## Screening crystals of space group P-4m2 for a target density

The density of 9 crystals of space group P-4m2 is to be calculated with LDA in GPAW 26.7.0, one candidate at a time, until one meets 6.7 g/cm³ within 0.1 g/cm³.

Each candidate's mean atomic mass, already known, appears in the table below.

| candidate | mean atomic mass (u) |
|---|---|
| B2SbP | 43.59 |
| In2BiSb | 140.09 |
| ScGaN2 | 35.67 |
| AlGa3Sb4 | 90.40 |
| WSiC2 | 58.99 |
| ZnHg3Te4 | 147.19 |
| GaAlN2 | 31.18 |
| MgHgTe2 | 120.02 |
| In2PN | 68.66 |

Among crystals of space group P-4m2, a higher mean atomic mass has mostly gone with a higher density in earlier results, which helped direct the search.

The first calculation, for MgHgTe2, yields 6.1 g/cm³. The value falls short of the target, so the next candidate has a higher mean atomic mass. This is In2BiSb, with 140.09 u, and it gives 6.7 g/cm³. After two runs, In2BiSb gives 6.7 g/cm³, which meets the target of 6.7 g/cm³.